**Searching among crystals of space group I-4m2 for a crystal with a chosen Young's modulus**

Which of 12 crystals of space group I-4m2 reaches a Young's modulus of 77.94 GPa, within 5.00 GPa? To answer this, the Young's modulus is computed with PBEsol in SIESTA for one candidate at a time. The table below lists the volume per atom of each candidate, as known from earlier calculations.

```
candidate   volume per atom (Å³)
In5Sb3As2                   32.5
Si9Sn                       21.5
Al3As2P                     22.3
Mg7Se2S5                    24.1
In2BSb3                     28.8
Mg3Hg2Te5                   34.6
NbAlO4                      11.5
AlGa2As3                    23.1
SrZnAu5                     19.2
ScTaSi2O8                   10.3
Zn2Cd3TeS4                  24.3
AlGa2P3                     20.5
```

Among crystals of space group I-4m2, earlier results show that those with a larger volume per atom mostly have a lower Young's modulus. This guides the choice of the next candidate.

1. Beginning with Mg7Se2S5, the workflow obtains a Young's modulus of 44.64 GPa.
2. This is too low, so the next candidate should have a smaller volume per atom. The choice is AlGa2P3, whose volume per atom is 20.5 Å³, and it gives 124.73 GPa.
3. Drawing a straight line through the two most recent results places the target near a volume per atom of 22.6 Å³. The nearest remaining crystal is Al3As2P, at 22.3 Å³, which yields 104.80 GPa.
4. With the last result too high, AlGa2As3 is chosen next for its larger volume per atom of 23.1 Å³. Its calculation gives 104.35 GPa.

No crystal found in the search reaches 77.94 GPa, and the workflow therefore closes after four runs. Following the rule used to choose candidates, and in light of the values already computed, the volume per atom of the wanted crystal is expected to lie between 23.1 Å³ and 24.1 Å³. None of the untried candidates does, so the search ends with AlGa2As3's 104.35 GPa as the closest result.